Which of 12 crystals of space group Cm had a minimum direct gap of 3.682 eV, within 0.100 eV? To find out, we calculated the minimum direct gap of one candidate at a time, using PBEsol in VASP. The mean nearest-neighbour distance of each candidate was already known from earlier calculations. We listed these values in the table below.

| candidate | mean nearest-neighbour distance (Å) |
|---|---|
| Ge4TeSeS2 | 2.57 |
| Al3Ga2Sb2As3 | 2.49 |
| ZnCd3Se3S | 2.51 |
| Si3SnC4 | 1.92 |
| Al3In2Sb2P3 | 2.47 |
| AlGa4BN6 | 1.80 |
| Ga2B3N5 | 1.64 |
| Al5B3N8 | 1.69 |
| TaBi2SbO8 | 2.02 |
| Li4Nb4SO7 | 2.09 |
| Sn2Pb8Te5Se5 | 3.07 |
| NbVWO8 | 1.80 |

Our choice was guided by earlier results for crystals of space group Cm. In those, a larger mean nearest-neighbour distance had mostly come with a smaller minimum direct gap.

1. Our first calculation was for AlGa4BN6, which gave 2.487 eV.
2. The last value was too low, so we looked for a smaller mean nearest-neighbour distance. With 1.64 Å, Ga2B3N5 fit, and it gave 3.613 eV.

The value lay within the tolerance, so this crystal was the one, and the search was complete after two runs.